Runs at different values of the biaxial strain in the (001) plane were performed with r2SCAN in GPAW in order to bring the volume per atom of TiCoSb (half-Heusler) to 16.996 Å³, within 0.040 Å³. Only the settings -0.75, 0, +0.75 and +1.5 % could be sampled in the runs.

Starting at 0 %, the calculation yields 16.708 Å³. The last value was found to be too low. This points to the side of +0.75 %, because stretching a crystal usually gives it more volume, and a value of 16.885 Å³ was obtained with that setting. A linear estimate from the last two runs places the target at about +1.22 %. The calculation is therefore performed at +1.5 %, the closest available setting, and yields 17.065 Å³. Between the neighbouring settings +0.75 % and +1.5 %, the calculated values enclose the target of 16.996 Å³, yet neither is close enough to it. Of the two, +1.5 % is closer, giving 17.065 Å³. The target is estimated by linear interpolation to be reached near +1.21 %.